The target for KCl (CsCl type) is an electron affinity of 1.43 eV, within 0.01 eV. The setting to find is the thickness of a film with (110) faces, and PBE calculations in ABINIT 10.8.3 are used for it. Calculations can be done at 8.1, 10.9, 13.6 and 16.3 Å and at no other setting.

We start at 16.3 Å and get 1.34 eV. We started at the end of the range, and the result came out too low. That leaves settings on one side only. Next is 10.9 Å, which gives 1.38 eV. That step went the right way but not far enough, so the next run is further on, at 8.1 Å. It gives 1.43 eV. This meets the target, and we stop.